# Matching a desired effective hole mass within crystals of 5 elements

From a pool of 15 crystals of 5 elements, one candidate at a time is calculated with mBJ in VASP, with the goal of finding an effective hole mass of 0.48 mₑ to within 0.07 mₑ. The geometries used here were obtained from earlier relaxations with r2SCAN.

The band gap of each candidate, known from earlier calculations, is listed below.

| candidate | band gap (eV) |
|---|---|
| Mg2GeSnAs3P (P1) | 1.650 |
| Mg2Cd2TeSeS2 (Amm2) | 2.370 |
| Sc3Al3GaBN8 (Pm) | 3.304 |
| LaLuYScO6 (R3) | 4.591 |
| Al2Ga2SbAs2P (Aem2) | 1.432 |
| HfSiGe2Sn4O16 (Fmmm) | 3.014 |
| ZnCdSiGeO6 (Pc) | 3.956 |
| MgZn2GaInO6 (Pm) | 2.386 |
| Mg4Ga2Ag2Se3S5 (P1) | 2.967 |
| K2Na2H4Se3S (Cm) | 4.547 |
| Zn3CdTeSeS2 (Cm) | 1.753 |
| NaLaZrHfO6 (I-4) | 4.156 |
| Mg2GeSnAs2P2 (C2) | 1.907 |
| AlInHgTe2S2 (C2) | 1.578 |
| KNaH2SeS (Pm) | 4.647 |

Among crystals of 5 elements, previous calculations show that a larger band gap generally accompanies a larger effective hole mass. The selection is informed by this correlation.

The initial calculation, for ZnCdSiGeO6, returns an effective hole mass of 1.96 mₑ. Since the result lies above the target, the next candidate should have a smaller band gap. The choice is Al2Ga2SbAs2P (1.432 eV), giving 0.25 mₑ. The last two results, joined by a straight line, point to a band gap of about 1.771 eV. Among the candidates left, Zn3CdTeSeS2 is nearest, with 1.753 eV, and gives 0.44 mₑ. Agreement with 0.48 mₑ is achieved within the tolerance, identifying this crystal as the one sought.